Finding the right biaxial strain in the (001) plane for a chosen density in Al2CuAg (P2/m)

We want the biaxial strain in the (001) plane at which Al2CuAg (P2/m) has a density of 6.269 g/cm³, to within 0.010 g/cm³, and we find it with PET-OMAD-S calculations in UPET. The possible settings are -1.2, 0, +1.2 and +2.4 %. Runs at other values are not an option.

To begin with, a run at 0 % gives 6.349 g/cm³. The value so far is too high. Since stretching a crystal usually lowers its density, the next setting to try is +2.4 %, which gives 6.170 g/cm³. On a straight line through the last two points, the target sits at about +1.1 %. The closest setting available is +1.2 %, with a result of 6.267 g/cm³. That is close enough, and the search ends.